Search for a target formation energy among crystals of space group Cmc2_1

Calculations with PBE in GPAW 26.7.0, made for one candidate at a time, are used to identify which of 10 crystals of space group Cmc2_1 has a formation energy of -0.7067 eV/atom, within 0.0400 eV/atom.

For each candidate, the volume per atom is known from earlier calculations and is given here.

```
candidate  volume per atom (Å³)
CdPb2As2                 28.581
Ag2GeS3                  22.995
Na2S3                    21.913
MgZnCdS2O                18.949
HfGeTe4                  31.482
Ge2N2O                   14.366
HfSiTe4                  30.672
Ti2N2O                   16.701
K2S3                     28.214
Li2S3                    19.390
```

Previous results show a trend within crystals of space group Cmc2_1: a larger volume per atom mostly goes with a higher formation energy. The search uses this to choose.

Calculation begins with HfGeTe4, which gives -0.4677 eV/atom.

A smaller volume per atom is needed after this high result, and CdPb2As2, at 28.581 Å³, is calculated next, giving -0.0324 eV/atom.

Against expectation from the volume per atom, the value for CdPb2As2 lies further from the target. Other factors evidently play a part, and the search continues. A smaller volume per atom is needed after this high result, and Li2S3, at 19.390 Å³, is calculated next, giving -0.7064 eV/atom.

Since its value falls within the tolerance, this crystal is the one sought.